# Determination of the uniaxial strain along z that gives ZnSe (zinc blende) the required shortest interatomic distance

This section describes a search for the uniaxial strain along z that brings the shortest interatomic distance of ZnSe (zinc blende) to 2.406 Å, within 0.002 Å. All runs use LDA in the unnamed code. Runs can be carried out at -3, -2.5, -2, -0.5, 0, +0.5, +1, +1.5, +2 and +3 % only.

A first calculation is carried out at 0 %. It gives 2.411 Å.

The present value is too high. As stretching a crystal usually moves its atoms apart, the appropriate next setting is −2.5 %. The calculation at this setting gives 2.391 Å.

Fitting a straight line to the two most recent runs gives an estimate of about −0.62 %. The nearest setting that can be used is −0.5 %, where the result is 2.407 Å.

This value agrees with the target of 2.406 Å within the tolerance, so no further run is required.